At which pressure does the change in volume per atom of La2GeI2 (R-3m) come to -5.8 %? The tolerance is 0.5 %. To answer this, I ran LDA calculations in CP2K. Results can be computed for 2, 4, 6 and 8 GPa, but not for any other setting.

A first run is made at 6 GPa. It gives -13.5 %. This is too low. One result is not enough to tell which way to change the setting. I therefore tried 2 GPa, which gives -5.7 %. This is within the tolerance. The search is complete. Interpolation between the runs suggests that -5.8 % is reached exactly at about 2.05 GPa.